At what pressure does Rh (fcc) attain a Fermi velocity of 6.330 ×10⁵ m/s, to within 0.010 ×10⁵ m/s? Calculations with PBEsol in VASP 6.6.1 are used to answer this. Within this study, a crystal can be evaluated at 0, 3, 6 and 9 GPa only.

A first calculation is made at 9 GPa and returns 6.492 ×10⁵ m/s. The first run used the extreme setting, and the value it gave is too high. Only settings on one side of the range remain, so 3 GPa is tried next. It gives 6.327 ×10⁵ m/s. The target of 6.330 ×10⁵ m/s is thereby met within the tolerance, and the search stops here.